The question addressed here is what biaxial strain in the (0001) plane gives Ba2LaSbO6 (R-3) a band gap of 4.918 eV, within 0.020 eV. It is answered by a sequence of r2SCAN calculations in the unnamed plane-wave code. Calculations are available only at the following settings: -2, -1, 0, +1 and +2 %.

The search begins at +1 %, where the result is 4.804 eV. The result lies below the target. To establish the direction of the trend, a second run is performed at 0 %, with the result 4.909 eV. This value meets the target of 4.918 eV within the tolerance, which concludes the search.